**Which of the crystals that contain silicon has the band gap we want**

Finding which of the 12 crystals that contain silicon has a band gap of 5.78 eV, within 0.20 eV, meant calculating the candidates one after the other, which I did with HSE06 in the unnamed code. Before these calculations, the structures were relaxed with LDA.

Below is a table of the candidates with their mean atomic mass, known in advance.

| candidate | structure | mean atomic mass (u) |
|---|---|---|
| ZrSiGe2O8 | C2/m | 33 |
| Ti3SiC4 | P-43m | 27 |
| MgSiO3 | R-3 | 20 |
| In2SiSnO6 | I4/m | 47 |
| HfSiC2 | P6_3mc | 58 |
| TiSiC2 | P6_3mc | 25 |
| ZrSiC2 | P6_3mc | 36 |
| TiSiO4 | P-6m2 | 23 |
| ZrSiGe2Se8 | C2/m | 75 |
| Si3Ge | P2/m | 39 |
| YNbSiGeS8 | I-4m2 | 45 |
| SnSiO4 | P-6m2 | 35 |

The choice was guided by earlier results for crystals that contain silicon, where those with a higher mean atomic mass mostly have a smaller band gap.

To begin with I took ZrSiGe2Se8, which gave 0.00 eV. That is too low, so next I took a crystal with a lower mean atomic mass: Si3Ge, whose mean atomic mass is 39 u. It gave 1.02 eV. This was too low, which called for a lower mean atomic mass. I chose MgSiO3 at 20 u, and the result was 8.45 eV. A straight line through the last two results puts the target at a mean atomic mass of about 27 u. Of the crystals left, Ti3SiC4 comes nearest, at 27 u, and it gave 1.73 eV. The last two results, joined by a straight line, point to a mean atomic mass of about 23 u. Among the remaining crystals TiSiO4 is closest, with 23 u, and it gave 5.80 eV. That makes this crystal the one being looked for, and the search stops here.